**Which strain along [111] under uniaxial stress gives TaC (rock salt) the wanted uniaxial stress**

The question is at which strain along [111] under uniaxial stress the uniaxial stress of TaC (rock salt) reaches 6.8 GPa, within 0.8 GPa. I answered it with PBE calculations in VASP. Runs are possible only at -2, -1, +1 and +2 %.

The first run, at +2 %, gives 8.3 GPa. The value so far is too high. Since more stretching needs more tensile stress, the next run was +1 %, which gave 4.1 GPa. No setting reaches the target of 6.8 GPa within the tolerance. The target lies between the results for +1 % and +2 %, which are neighbouring settings, but neither result is close enough. The closest is +2 %, at 8.3 GPa. A straight line between the two results reaches 6.8 GPa at about +1.6 %.